This search goes through 13 crystals that contain calcium one at a time, calculating the formation energy with SevenNet-0 in SevenNet 0.13.0, until one reaches −0.564 eV/atom within 0.080 eV/atom.

Values of volume per atom already calculated for the candidates:

```
candidate	volume per atom (Å³)
CaBi2 (Cmcm)	31.6
BaCaSn2O6 (P4/mmm)	14.0
CaOsSeO2 (P4/mmm)	16.1
Ca3GeAs (Pm-3m)	33.6
CaNi2As2 (I4/mmm)	16.7
CaAgO2 (Cmme)	13.8
Ca2TaAlO6 (P4/mmm)	11.9
Ca4SbAsSe (P3m1)	33.2
Ca4CI4 (I4/mmm)	29.5
SrCaNi4As4 (C2/m)	17.2
Ba2CaIrO6 (Fm-3m)	15.2
Ca3InO (Pm-3m)	23.1
CaTi2SnO6 (Fm-3m)	12.1
```

For crystals that contain calcium, earlier data show a higher formation energy mostly accompanying a larger volume per atom. That trend informs which candidate comes next.

1. The calculation for Ca2TaAlO6, the first candidate, gives −3.028 eV/atom.
2. Below target, hence a candidate with a larger volume per atom: Ca3GeAs, with 33.6 Å³, giving −0.584 eV/atom.

That is the one. Two runs in all.